The question is which of 12 crystals of space group Pmmm that contain oxygen has a longitudinal speed of sound of 5.15 km/s, within 0.07 km/s. It is answered by calculating the longitudinal speed of sound of the candidates one by one, with MACE-MPA-0 in MACE 0.3.16.

Earlier calculations have provided the mean nearest-neighbour distance of all candidates. They are collected in the following table.

```
candidate   mean nearest-neighbour distance (Å)
Sr2MnAlO5F                                 2.07
BaSrCuO3                                   2.20
Zr2HfSiO8                                  1.99
HfNb3O8                                    2.06
SnSiO4                                     1.89
ZrHfTiNbO8                                 2.05
HfGeSn2O8                                  2.02
HfGeO4                                     1.98
GeSnO4                                     1.97
HfSiGeSnO8                                 1.94
Sr2MnInO5F                                 2.13
CdCoO2                                     2.17
```

Earlier results for crystals of space group Pmmm that contain oxygen show that those with a larger mean nearest-neighbour distance mostly have a lower longitudinal speed of sound. This is used to guide the choice of the next candidate.

To begin with, the longitudinal speed of sound of Zr2HfSiO8 is calculated. It is 7.02 km/s. The value is too high. The next candidate is therefore BaSrCuO3, whose mean nearest-neighbour distance of 2.20 Å is larger, and 5.12 km/s is found for it. Since the result is close enough to the target, 5.15 km/s, this crystal is taken as the answer.